Task: find the biaxial strain in the (100) plane at which the density of Cd6TeSe5 (Cm) reaches 5.91 g/cm³, within 0.01 g/cm³. We answer this with bond-order calculations in LAMMPS. Pick the setting from this list: -1.6, -0.8, 0, +0.8 and +1.6 %. Other values cannot be run.

Run 1 is at 0 %. We get 5.80 g/cm³.

With −1.6 % we get 5.91 g/cm³. We chose this setting because the last value was too low and stretching a crystal usually lowers its density.

This is within the tolerance, so the search ends.